The workflow calculates the band gap of 11 crystals of three elements, one at a time. It stops when a result lies within 0.200 eV of 3.726 eV. The calculations use r2SCAN in VASP 6.6.1.

Each candidate has a formation energy from earlier calculations. These values are collected in the following table.

| candidate | formation energy (eV/atom) |
|---|---|
| Y3AlO6 (R3) | −3.678 |
| MgGeO3 (Cmcm) | −2.262 |
| ZrTa4N5 (P-6m2) | −1.382 |
| Ag5PS4 (Cmc2_1) | −0.155 |
| NbPbS2 (P6_3/mmc) | −1.059 |
| Co2Pd3Si10 (I4/mmm) | −0.283 |
| TiSeS (Pc) | −1.147 |
| Li2SiN2 (I4/mmm) | −0.511 |
| ZrSiO4 (P2_12_12) | −3.123 |
| LiGaO2 (I4_1/amd) | −2.202 |
| BaWO4 (I4_1/a) | −2.878 |

Among crystals of three elements, a higher formation energy mostly goes with a smaller band gap. The search uses this to choose the next candidate. Candidate one is NbPbS2. It yields 0.000 eV. This result is too low. The next candidate therefore has a lower formation energy. It is ZrSiO4, with a formation energy of −3.123 eV/atom. Its result is 3.602 eV. The sought crystal has been found. No further candidates are checked.